We determine the strain along [0001] under uniaxial stress at which MgBe2N2 (P-3m1) has a lattice thermal conductivity at 300 K of 38.67 W/(m K). The tolerance is 0.30 W/(m K). Calculations use PBEsol as implemented in VASP 6.6.1. Calculations are available only at -1, -0.5, 0, +0.5 and +1 %.

We start at -1 %. This gives 42.89 W/(m K). A value that is too high results from the first, extreme setting. Only the settings on one side stay in play. -0.5 % follows and gives 41.58 W/(m K).

We draw a straight line through the last two results. It reaches the target at about +0.61 %. At +0.5 %, the nearest option, we obtain 38.88 W/(m K). It matches 38.67 W/(m K) within the tolerance. The search ends after three runs.